Calculations with SevenNet-0 in SevenNet 0.13.0 were used to determine at which biaxial strain in the (10-10) plane the volume per atom of Li2MgPb (P6_3/mmc) came to 23.2 Å³, within 0.1 Å³. Runs were possible at -2.4, -1.2, 0, +1.2 and +2.4 % and at no intermediate or further settings.

A first run was made at 0 % and gave 22.5 Å³.

The result up to this point had been too low. As stretching a crystal usually gives it more volume, +1.2 % lay on the side that should correct this, and it gave 22.9 Å³.

A straight line through the last two runs reached the target at about +2.1 %. The nearest available setting was +2.4 %, which gave 23.2 Å³.

The result lay within the tolerance of the target, so the search for 23.2 Å³ was complete after three runs.

All runs described above are listed below in the order in which they were carried out.

| strain (%) | volume per atom (Å³) |
|---|---|
| 0 | 22.5 |
| 1.2 | 22.9 |
| 2.4 | 23.2 |